Candidates from a set of 9 crystals that contain selenium are calculated one at a time with MACE-MPA-0 in MACE 0.3.16, until one shows a volume per atom of 29.34 Å³ within 0.50 Å³.

Each candidate's mean atomic mass, known in advance, appears in the table below.

```
candidate,structure,mean atomic mass (u)
MgCd5Se3S3,Pm,76.6
HfSiSe4,I4_1/amd,87.1
VSe,NiAs type,65.0
Ge3Sn2Se5,C2/m,85.0
Cu2SeO,P3m1,55.5
Ti2SeS,Pmc2_1,51.7
InSe,I4/mcm,96.9
ZnCu2SiSe2S2,C2,55.3
MgZnHgSe3,Cm,87.9
```

Earlier results for crystals that contain selenium show that those with a higher mean atomic mass mostly have a larger volume per atom, and this trend guides the choice among the candidates. We start with MgZnHgSe3, whose volume per atom comes out at 27.12 Å³. The value falls short of the target, and we choose InSe, whose mean atomic mass is higher at 96.9 u. It gives 29.30 Å³. The result identifies this crystal as the one sought.